## Tuning the strain normal to the plane of Si (diamond) by biaxial strain in the (001) plane

To find the biaxial strain in the (001) plane that brings the strain normal to the plane of Si (diamond) to -1.520 % (within 0.100 %), a series of PBE calculations was run in GPAW. Runs are available only at -2, -1, +1 and +2 %.

At -1 %, the starting point, the result is 0.742 %. So far the value is too high, and a crystal that is stretched in a plane usually gets thinner across it. On that basis +1 % is next. Outcome: -0.744 %. On a linear estimate the target lies at about +2.0 %. Running at the nearest available setting, +2 %, yields -1.491 %. Since this is within tolerance, the search ends after three runs.